## The biaxial strain in the (0001) plane needed for a given density of Al4In2SbN5 (P3m1)

At which biaxial strain in the (0001) plane does the density of Al4In2SbN5 (P3m1) reach 4.93 g/cm³, within 0.02 g/cm³? Calculations with rev-vdW-DF2 in Quantum ESPRESSO 7.5 answer the question. Calculations are available only at -2, -1, 0, +1 and +2 %.

The search begins at 0 %, which gives 5.02 g/cm³. So far the value is too high. It is known that stretching a crystal usually lowers its density, and this points to +2 % as the next setting. The calculation there gives 4.86 g/cm³. A linear estimate from the two latest runs gives about +1.1 %. Running at +1 %, the closest available setting, yields 4.94 g/cm³. Since the value is now within the tolerance, no further runs are needed. The search took three runs in all.